A search over films with (0001) faces for a chosen surface energy

Our goal is a crystal with a surface energy of 1.81 J/m², within 0.07 J/m², among 14 films with (0001) faces. With r2SCAN in GPAW 26.7.0, we calculate one candidate at a time until we find one. The following table shows the mean nearest-neighbour distance for each candidate, as obtained in earlier calculations.

```
candidate    crystal structure    film  mean nearest-neighbour distance (Å)
Ge(0001)                   hcp   7.5 Å                                 2.92
Te(0001)                P3_121   6.0 Å                                 3.10
Na3Sb(0001)           P6_3/mmc   9.5 Å                                 3.08
Bi(0001)                  R-3m  11.6 Å                                 3.07
GaAs(0001)                R-3m  13.3 Å                                 2.46
GaP(0001)                 R-3m   6.4 Å                                 2.26
Ga(0001)                  R-3m  12.3 Å                                 2.63
AgAu2(0001)          CdI2 type   7.0 Å                                 2.90
Li(0001)                   hcp   5.0 Å                                 2.96
WSi2(0001)              P6_222   6.6 Å                                 2.52
Al(0001)              P6_3/mmc   4.6 Å                                 2.82
NbSi2(0001)             P6_222   6.6 Å                                 2.59
HfC(0001)             P6_3/mmc  11.6 Å                                 2.22
Zr3Al(0001)           P6_3/mmc   7.5 Å                                 2.99
```

Among films with (0001) faces, earlier results show that the surface energy is mostly lower when the mean nearest-neighbour distance is larger, which gives us a sensible order in which to test the candidates.

We start with Bi(0001), whose surface energy comes out as 0.17 J/m².

That falls short of the target, so we move to GaAs(0001), which has a smaller mean nearest-neighbour distance of 2.46 Å. The calculation gives 1.33 J/m².

Since we are below the target, the next candidate should have a smaller mean nearest-neighbour distance. We choose GaP(0001), whose mean nearest-neighbour distance is 2.26 Å, and get 0.93 J/m².

The rule of thumb fails for GaP(0001), whose result lies further from the target than before. The mean nearest-neighbour distance alone does not settle the matter, and we carry on. Because the value is below the target, we look for a smaller mean nearest-neighbour distance and take HfC(0001) (2.22 Å). Its result is 1.74 J/m².

This crystal is therefore the one we were looking for, and the search ends here.